The question here is which of 10 crystals of space group C2 has a band gap of 3.580 eV, within 0.100 eV. The band gap is calculated with r2SCAN in GPAW 26.7.0, for one candidate at a time. The crystal structures used here had been relaxed beforehand with PBEsol.

The table below lists the mean atomic mass, already known, for each of the candidates.

```
candidate      mean atomic mass (u)
TiMoSi2Ge2                       58
WSi3O8                           33
Ga3In2P5                         59
Ca2SiGeSn2O10                    36
SiGe2SnO8                        35
GaAu                            133
In2Cu2Te3S                       96
KInP2Te7                        101
Al5Ga2As7                        57
VInAs                            80
```

Earlier results for crystals of space group C2 show that those with a higher mean atomic mass mostly have a smaller band gap. This guides the choice among the candidates.

For the first candidate, In2Cu2Te3S, the band gap is found to be 0.414 eV.

Being too low, this points towards a lower mean atomic mass. The candidate SiGe2SnO8, with a mean atomic mass of 35 u, gives 3.596 eV.

With this value inside the tolerance, the crystal in question has been found.